The question here is which of 13 crystals of three elements has a minimum optical phonon frequency of 49 cm⁻¹, within 3 cm⁻¹. We calculate the minimum optical phonon frequency one candidate at a time, with PET-MAD-S 1.6 in UPET.

The table below lists the bulk modulus of each candidate, taken from earlier calculations.

| candidate | bulk modulus (GPa) |
|---|---|
| In3Sb2P (I-4m2) | 49.03 |
| Mg10TlPb (C2) | 40.10 |
| CaCuAs (I4_1md) | 63.35 |
| Ti3SiB2 (P6_3/mmc) | 149.36 |
| GaIn6P7 (R3m) | 65.91 |
| ZnPtAs2 (R3m) | 78.61 |
| Y2ClF (R3m) | 53.12 |
| AuHgSn8 (C222) | 51.71 |
| Pb2SeS (C2/m) | 51.93 |
| VWN (P4/nmm) | 272.98 |
| InAuSb2 (P3m1) | 50.66 |
| ZnHg4Se5 (I-4m2) | 49.06 |
| Al2PtRu (P4/mmm) | 193.79 |

Among crystals of three elements, a higher bulk modulus has mostly gone with a higher minimum optical phonon frequency in earlier results, and the search uses this to choose candidates.

Our first calculation is for GaIn6P7, with a result of 31 cm⁻¹.

Too low, so we pick a candidate with a higher bulk modulus. ZnPtAs2 has 78.61 GPa and gives 50 cm⁻¹.

This is the crystal we were looking for, and the search ends here.